Matching a set mean nearest-neighbour distance within a group of crystals that contain molybdenum

A mean nearest-neighbour distance of 1.80 Å, within 0.04 Å, is sought among 11 crystals that contain molybdenum. Candidates are calculated one after another with PET-MAD-S 1.6 in UPET 0.3.1.

For all candidates, the mean atomic mass is known in advance. The values are as follows.

\begin{tabular}{lrr}
\hline
candidate & structure & mean atomic mass (u) \\
\hline
W3MoSi8 & Cmmm & 72.7 \\
MoTeO6 & Pmm2 & 39.9 \\
WMo6 & C2/m & 108.5 \\
ZrTiMoSi6 & P2 & 44.8 \\
NbAl4Mo & P2 & 49.5 \\
NbMoN2 & Cm & 54.2 \\
WMo2TeO12 & Cm & 43.5 \\
Mo5Ge3 & I4/mcm & 87.2 \\
WMo & P4/nmm & 139.9 \\
W2MoO9 & P4/mmm & 50.6 \\
ZrMoN2 & R-3m & 53.8 \\
\hline
\end{tabular}

Earlier results for crystals that contain molybdenum show that those with a higher mean atomic mass mostly have a larger mean nearest-neighbour distance. This trend guided the choice of candidates. The first calculation, for W2MoO9, gives 1.89 Å. The result is too high. The next crystal, WMo2TeO12, has a lower mean atomic mass of 43.5 u. It yields 1.81 Å. This is the crystal that was looked for. No further crystals were checked.